At which pressure does the minimum direct gap of InBr (Cmcm) reach 0.80 eV, within 0.03 eV? Calculations with PBE in GPAW 26.7.0 answer this. Structures had been relaxed with r2SCAN before these calculations. The accessible settings are limited to 0, 1.5, 3 and 4.5 GPa.

First run: 0 GPa, with 1.34 eV. With the first run at an extreme setting giving too high a value, the search can continue on one side only. It continues with 1.5 GPa, which gives 1.08 eV. By a straight line through the last two results, the target lies at about 3.1 GPa. Run at the nearest setting, 3 GPa: 0.91 eV. A linear estimate from the last two runs puts the target near 4.0 GPa. The closest setting available is 4.5 GPa, which gives 0.79 eV. This meets the target within the tolerance, and no further runs are needed.